# Selecting a crystal from crystals that contain indium by its maximum zone-centre phonon frequency without LO shift

Which of 14 crystals that contain indium has a maximum zone-centre phonon frequency without LO shift of 138 cm⁻¹, within 20 cm⁻¹? I calculate the maximum zone-centre phonon frequency without LO shift with revPBE in SIESTA 5.4.2, one candidate at a time.

I list below the known mean nearest-neighbour distance of the candidates, as obtained in earlier calculations.

```
candidate         structure  mean nearest-neighbour distance (Å)
InP                wurtzite                                 2.61
YIn2N3                P-3m1                                 2.41
ScAlIn2O4             P-3m1                                 2.12
InAgPCl                P3m1                                 2.54
InSi              rock salt                                 2.85
ScInN2                 R-3m                                 2.30
GaInSbAs                R3m                                 2.70
InAlN2                P-4m2                                 2.00
GaIn3N4               P-43m                                 2.10
InAs            zinc blende                                 2.72
InAu2              P6_3/mmc                                 2.87
ScInO3     cubic perovskite                                 2.21
RbZr2InO6             I-42m                                 2.21
In2O3                  R-3c                                 2.19
```

In earlier results for crystals that contain indium, the maximum zone-centre phonon frequency without LO shift mostly went down when the mean nearest-neighbour distance went up. This guides the search.

The search begins with RbZr2InO6. Its maximum zone-centre phonon frequency without LO shift is 738 cm⁻¹. Too high, so I move to a larger mean nearest-neighbour distance and pick InAu2 (2.87 Å). The result is 142 cm⁻¹. That matches the target of 138 cm⁻¹ within the tolerance, and I stop after two runs.